Among 12 crystals that contain selenium, a crystal is sought whose density of states near the Fermi level lies within 0.01 states/eV per atom of 0.38 states/eV per atom. The density of states near the Fermi level is obtained candidate by candidate from MS2 calculations in VASP 6.6.1. Before the present calculations, rev-vdW-DF2 had been used to relax the crystal structures. The known values of mean atomic mass for the candidates are collected in the table below.

| candidate | mean atomic mass (u) |
|---|---|
| WSnSe2S2 (P2/m) | 87 |
| ZrTaTeSe3 (P3m1) | 106 |
| ZrWSeS3 (P3m1) | 75 |
| ReMoSe4 (P-6m2) | 100 |
| TaReTeSe3 (P3m1) | 122 |
| TaMoTeSe3 (P3m1) | 107 |
| ReSnSe2S2 (P2/m) | 88 |
| ZrWTe3Se (P3m1) | 123 |
| TaWTeSe3 (P3m1) | 122 |
| MoSnSe2S2 (P2/m) | 73 |
| ReMoSeS3 (P3m1) | 76 |
| Ga2TeSe2 (R3m) | 85 |

Earlier results for crystals that contain selenium show that those with a higher mean atomic mass mostly have a higher density of states near the Fermi level, and this guides the choice of candidates.

The search started from ZrWSeS3, for which the calculated density of states near the Fermi level is 0.27 states/eV per atom. Because the result is too low, a candidate with a higher mean atomic mass followed, namely WSnSe2S2 with 87 u. The calculated value is 0.39 states/eV per atom. The calculation for WSnSe2S2 gave 0.39 states/eV per atom, which meets the target. This completes the search after two runs.